# Finding a target band gap among films that contain barium

The question was which of 11 films that contain barium had a band gap of 1.05 eV, within 0.10 eV. It was answered by PBEsol calculations in VASP 6.6.1, one candidate after another. The mean nearest-neighbour distance of each candidate was known from earlier calculations and is listed below.

| candidate | crystal structure | film | mean nearest-neighbour distance (Å) |
|---|---|---|---|
| BaPtSi(001) | – | 10 Å, Pt at the surface | 2.59 |
| BaLa2ZrO6(001) | P2_1/c | 9.0 Å | 2.13 |
| BaS(110) | rock salt | 20.2 Å | 3.11 |
| BaHfS3(11-20) | P3m1 | 6.7 Å | 2.51 |
| BaTiNi2Sb2(11-20) | R3m | 4.3 Å | 2.44 |
| Ba4Mg7In(10-10) | – | 11 Å, In at the surface | 3.31 |
| Ba6Y3Nb3Se4O14(110) | – | 9 Å, Se at the surface | 2.26 |
| BaLaYHfO6(001) | – | 9 Å, Y at the surface | 2.16 |
| BaCaF4(11-20) | R-3m | 10.3 Å | 2.37 |
| BaMg2Tl(110) | Heusler | 8.1 Å | 3.25 |
| Ba2ZnO3(001) | C2/c | 6.2 Å | 2.13 |

In earlier results for films that contain barium, those with a larger mean nearest-neighbour distance mostly had a smaller band gap, and this trend guided the search. The search started from Ba4Mg7In(10-10), which gave 0.00 eV. Being too low, this pointed to a crystal with a smaller mean nearest-neighbour distance. The choice was BaMg2Tl(110), with 3.25 Å, and it gave 0.00 eV. To raise the value, a smaller mean nearest-neighbour distance was needed. BaPtSi(001), with a mean nearest-neighbour distance of 2.59 Å, came next and gave 0.00 eV. Since the value was too low, BaCaF4(11-20) was calculated next, as its mean nearest-neighbour distance of 2.37 Å was smaller. The result was 5.53 eV. A linear estimate from the last two results placed the target near a mean nearest-neighbour distance of 2.55 Å. The closest remaining candidate was BaHfS3(11-20), at 2.51 Å, which gave 2.00 eV. The search ended without a match. Based on the results obtained and the rule that guided the search, the wanted crystal was expected to have a mean nearest-neighbour distance between 2.51 Å and 2.59 Å, but none of the untried candidates fell in that range. The closest result was that of BaHfS3(11-20), at 2.00 eV.